Target maximum zone-centre phonon frequency without LO shift search across crystals of space group P-6

This search covers 12 crystals of space group P-6. The aim is a maximum zone-centre phonon frequency without LO shift of 687 cm⁻¹, within 10 cm⁻¹, calculated with MACE-MPA-0 in MACE 0.3.16, one crystal after another. For each candidate, the mean nearest-neighbour distance is already known from earlier calculations. The table collects these values.

```
candidate	mean nearest-neighbour distance (Å)
Pd3Pt3Si2Ge	2.497
Nb3Co3Si2Ge	2.449
Ti3Co3SiGe2	2.423
NbRuN2	2.036
TaNbCN	2.100
Mn3Pt3SbP2	2.479
Hf3Co3SiGe2	2.523
Zr3Co3SiGe2	2.552
Co3W3SiGe2	2.379
Hf3Sn3P5N3	2.224
Co4AgRh	2.534
Hf3Ge3N8	1.917
```

Earlier results for crystals of space group P-6 show that those with a larger mean nearest-neighbour distance mostly have a lower maximum zone-centre phonon frequency without LO shift. This guides the choice of candidates.

1. First candidate: Co3W3SiGe2. Its maximum zone-centre phonon frequency without LO shift comes out at 396 cm⁻¹.
2. The result lies below the target. Next is NbRuN2, whose mean nearest-neighbour distance is smaller (2.036 Å), and it yields 519 cm⁻¹.
3. We need a higher value and turn to Hf3Ge3N8, with a smaller mean nearest-neighbour distance of 1.917 Å. It returns 680 cm⁻¹.

The result meets the target of 687 cm⁻¹, so this crystal is the answer.